Goal: find the isotropic strain at which the pressure of CdS (wurtzite) is 5.93 GPa, give or take 0.20 GPa. The calculations are done with PBE in the unnamed plane-wave code. Runs can only be done at the following settings: -3, -2.4, -1.8, -1.2 and −0.6 %.

We start at −1.2 % and get 2.09 GPa.

Given that compressing the lattice raises the pressure, and with the last value too low, the search moves on to −1.8 %. That run gives 3.29 GPa.

From a straight line through the last two points, the target should be at roughly −3.12 %. At −3 %, the nearest setting, we get 5.99 GPa.

This is close enough to the target of 5.93 GPa, which ends the search after three runs.